Which of the crystals of space group P1 that contain nitrogen has the wanted lattice parameter b

We search 14 crystals of space group P1 that contain nitrogen for one with a lattice parameter b of 6.01 Å, within 0.02 Å. Each candidate is calculated separately with PBE in CP2K.

We already have the mean atomic mass for each crystal, listed below.

<table>
<tr><th>candidate</th><th>mean atomic mass (u)</th></tr>
<tr><td>Si3GeSeN4O</td><td>30.8</td></tr>
<tr><td>ZrHf3SiCN2</td><td>86.9</td></tr>
<tr><td>TiSi2GeN4O2</td><td>26.5</td></tr>
<tr><td>Y2AlGa2InN6</td><td>45.3</td></tr>
<tr><td>Ti2SiGeN4O2</td><td>28.4</td></tr>
<tr><td>HfSiGe2N4O2</td><td>44.0</td></tr>
<tr><td>Zn4Si2GeSnN8</td><td>38.8</td></tr>
<tr><td>In6Sb2As2PN</td><td>93.9</td></tr>
<tr><td>HfSi2GeN4O2</td><td>39.5</td></tr>
<tr><td>ZrSi2GeN4O2</td><td>30.8</td></tr>
<tr><td>SiGe3N4O2</td><td>33.4</td></tr>
<tr><td>ZrTiSi2N4O2</td><td>28.3</td></tr>
<tr><td>Si3GeN4O2</td><td>24.5</td></tr>
<tr><td>Si2GePbN4O2</td><td>42.4</td></tr>
</table>

Earlier results show a trend for crystals of space group P1 that contain nitrogen. A higher mean atomic mass usually comes with a larger lattice parameter b. We choose candidates with this in mind.

We start with ZrSi2GeN4O2, which gives 5.61 Å. Since the result is too low, the next candidate has a higher mean atomic mass: Y2AlGa2InN6, at 45.3 u, giving 6.02 Å. This crystal fits, and the search is done after two runs.